Among 10 crystals of two elements, the aim is a Young's modulus of 108.10 GPa within 7.00 GPa. Candidates are calculated one after another with GFN1-xTB in tblite. For each candidate, earlier calculations provide the volume per atom:

\begin{tabular}{lr}
\hline
candidate & volume per atom (Å³) \\
\hline
SiSn (C2/m) & 27.4 \\
Ga2O3 (C2/m) & 11.2 \\
SiGe (rock salt) & 18.4 \\
RuO2 (rutile) & 10.6 \\
SiGe (Pmc2\_1) & 23.1 \\
Si3Sn7 (R3m) & 30.1 \\
Ge3Sn (P-6m2) & 26.4 \\
Ge2Sn (P3m1) & 26.9 \\
BP (zinc blende) & 12.0 \\
GeC (R-3m) & 12.9 \\
\hline
\end{tabular}

Since earlier results for crystals of two elements show a lower Young's modulus mostly where the volume per atom is larger, the candidates are chosen with this in mind.

First comes SiSn, whose Young's modulus comes out as 66.18 GPa. For SiGe (Pmc2_1), chosen for its smaller volume per atom of 23.1 Å³ after a result that was too low, the calculation gives 102.81 GPa. The target of 108.10 GPa is met within the tolerance by this crystal, and no further candidates are needed.